For 9 crystals of space group Cm, the aim is to find one with an effective electron mass of 0.23 mₑ (tolerance 0.02 mₑ). The effective electron mass was obtained one candidate at a time, using PBEsol in GPAW 26.7.0. The structures used were not relaxed with the present method but had been relaxed earlier with PBE. Values of band gap known from earlier calculations are listed below for each candidate:

```
candidate,band gap (eV)
AlGa2SbAs2,0.32
Al4Ga3InAs2P6,1.24
ScAlN2,2.80
Al3InO6,2.37
Lu3GaO6,2.62
ScGaN2,2.47
Sc3InO6,3.27
Ga4AsP3,1.13
YAlGaN3,2.34
```

Since earlier results for crystals of space group Cm show that a larger effective electron mass is mostly found together with a larger band gap, the candidates were chosen accordingly.

The first candidate is Ga4AsP3, for which an effective electron mass of 0.08 mₑ is obtained.

The value is too low. A candidate with a larger band gap, Al4Ga3InAs2P6 at 1.24 eV, was calculated next and yields 0.20 mₑ.

To bring the result up, YAlGaN3 was tried, having a larger band gap of 2.34 eV. It gives 0.67 mₑ.

The search is concluded without a match. Based on the results so far and the selection rule used, the sought crystal should have a band gap between 1.24 eV and 2.34 eV, but none of the untried candidates falls in that range. The closest result, 0.20 mₑ, was obtained for Al4Ga3InAs2P6.